We have 15 crystals that contain lead and want one with a mean nearest-neighbour distance of 2.27 Å, give or take 0.04 Å. The mean nearest-neighbour distance is obtained from RPBE calculations in SIESTA, for one candidate after another. For each candidate the mean atomic mass is known in advance, as shown in the following table.

```
candidate          structure  mean atomic mass (u)
BaTi2PbO6             P4/mmm                    54
Si2Ge4SnPb                Cm                    84
RbPb2PBr2              P-6m2                   115
GePbC2                   R3m                    76
BaPbCl2F2               R-3m                    76
CdPb2S3                P-3m1                   104
YPbPS                 P4/mmm                    90
TiPbSeO2              P4/mmm                    73
CdPb2Te3               P-3m1                   152
Cs2PbCl6               Fm-3m                    76
ZrHfPb2O6               P4mm                    78
CdPb2Se3               P-3m1                   127
Li2PbSbN              P4/mmm                    71
PbZrO3      cubic perovskite                    69
AuPb2                 I4/mcm                   204
```

In earlier results for crystals that contain lead, candidates with a higher mean atomic mass have mostly had a larger mean nearest-neighbour distance, which points the search in a useful direction. Our first choice is CdPb2S3. Its mean nearest-neighbour distance is 2.93 Å. Too high. The next candidate, BaTi2PbO6, has a lower mean atomic mass (54 u) and gives 2.17 Å. A straight line through the last two results puts the target at a mean atomic mass of about 61 u. Of the candidates left, PbZrO3 comes nearest (69 u), and it gives 2.28 Å. This result is within the tolerance of the target value, so the search stops, having needed three runs.